# Finding the pressure that gives Si3Ge2SnN8 (Pm) a chosen volume per atom

PBEsol calculations in VASP 6.6.1 are used to find the pressure at which the volume per atom of Si3Ge2SnN8 (Pm) equals 11.244 Å³ to within 0.060 Å³. Runs are available at 0, 5, 10 and 15 GPa and at no other settings.

The search opens with a run at 0 GPa, which gives 11.966 Å³. The value obtained so far is too high. Since pressure lowers the volume per atom, the next run uses 10 GPa, which gives 11.223 Å³. With this result inside the tolerance, we stop after two runs.